## Searching among crystals that contain bismuth for a target band gap

The question in this section is which of 12 crystals that contain bismuth has a band gap of 2.90 eV, to within 0.10 eV. The band gap was calculated one candidate at a time with PBE+D4 in CP2K.

Earlier calculations give the formation energy for every candidate, as shown in the following table.

```
candidate,structure,formation energy (eV/atom)
AlBBiAs,P3m1,0.229
Bi2Sb2Te3Se3,Pm,-0.256
BiSe3,R3m,0.065
BiSbS3,R3m,-0.379
KBiO2,R-3m,-1.356
Bi3Te2Se,P-3m1,-0.239
CuBiCl4,C2/m,-0.790
Al2In2BiSbAs2,Pmm2,-0.101
BiSbO4,P2_1/c,-1.067
K2NaBiF6,P4/mmm,-2.574
BaBiIO2,Cmcm,-1.980
BiTe3,R3m,0.024
```

The choice of candidates was guided by earlier results for crystals that contain bismuth, in which a higher formation energy is mostly accompanied by a smaller band gap. First, BiSe3 was calculated, and the result is 0.00 eV. The value is below the target, so the next candidate has a lower formation energy. This is BaBiIO2 (-1.980 eV/atom), which gives 2.87 eV. Since this is within the tolerance, the search ended here with the crystal that was being looked for, having needed two runs.